At which biaxial strain in the (010) plane does the density of Zr3TiN2 (Pm) reach 6.643 g/cm³, within 0.020 g/cm³? PBEsol calculations in VASP answer this. You can run the calculation at -2.4, -1.2, 0, +1.2 and +2.4 %, but at no other setting.

We start at 0 % and obtain 6.532 g/cm³. The current result is too low. Because stretching a crystal usually lowers its density, the step goes to -1.2 %. It gives 6.646 g/cm³. That meets the target 6.643 g/cm³ within the tolerance. Search complete after two runs.